The task is to find the pressure at which Fe3Pt (Cu3Au type) has a density of 12.583 g/cm³, within 0.030 g/cm³. I use MEAM calculations in LAMMPS for it. The available runs cover 0, 3, 6, 9 and 12 GPa, with nothing in between.

Starting at 0 GPa, I get a value of 11.938 g/cm³. So far the value comes out too low. I choose 3 GPa next because pressure raises the density, and it gives 12.110 g/cm³. A straight line through the last two runs reaches the target at about 11.3 GPa. The nearest setting available is 12 GPa, and it gives 12.578 g/cm³. That result is close enough to 12.583 g/cm³, and the search ends after three runs.